# Finding a crystal with a given density among crystals of space group Pm-3m that contain nitrogen

Which crystal has a density of 3.0 g/cm³, within 0.2 g/cm³? There are 15 crystals of space group Pm-3m that contain nitrogen to choose from. We calculate the density for one at a time, with PBE in the unnamed code. We start from the mean atomic mass, which is known for all candidates:

```
candidate  mean atomic mass (u)
Ca3ZrN3                   36.21
Y3AlN4                    43.72
VAl3N4                    23.49
Al3N2                     21.79
Mg3SiN                    23.00
Mn3GeN                    50.29
Fe4N                      47.48
TaAl3N4                   39.74
Be6N                       9.73
Hf3AlN4                   77.31
Ga3InN                    67.60
ZrAl3B3N                  27.33
Ga3InN4                   47.50
Y4N                       73.93
CrAl3N4                   23.62
```

Earlier results for crystals of space group Pm-3m that contain nitrogen show that those with a higher mean atomic mass mostly have a higher density. We use this to choose the next candidate. The first candidate is TaAl3N4. Its density comes out as 7.0 g/cm³. This is too high. So we pick a crystal with a lower mean atomic mass: Be6N, with 9.73 u. It gives 1.6 g/cm³. Fit a straight line to the last two results. The target then lies at a mean atomic mass of roughly 17.51 u. So we take Al3N2, whose mean atomic mass is 21.79 u. It gives 2.9 g/cm³. This crystal is the one we were looking for.